## Matching a set value of effective electron mass in a screen of crystals that contain lead

The question addressed was which of 10 crystals that contain lead attains an effective electron mass of 0.82 mₑ, within 0.01 mₑ. The effective electron mass was calculated successively for single candidates, using PBEsol with VASP 6.6.1.

The table below gives the band gap of each candidate, as obtained in earlier calculations.

```
candidate	structure	band gap (eV)
Nb2Sn2Pb4O13	Imm2	1.408
HfSiGePbO8	Imm2	0.714
CaSn2PbO6	Amm2	1.736
ZnPbTe2	R3m	0.397
CsPbF3	R3c	3.234
HfSnPb2O6	Fm-3m	2.538
Sr2PbO4	I4/mmm	1.430
Cs4GePb3Br12	Im-3m	1.148
CsPbI3	cubic perovskite	1.204
Sr2TiPbO6	I4/m	1.724
```

In earlier results for crystals that contain lead, candidates with a larger band gap mostly showed a larger effective electron mass as well. The search is directed accordingly. The search was started with CsPbI3. Its effective electron mass was found to be 0.15 mₑ. Since the last result was too low, a candidate with a larger band gap was taken. For CsPbF3 (3.234 eV), 0.82 mₑ was obtained. This crystal is therefore the one that was sought, and the search is ended.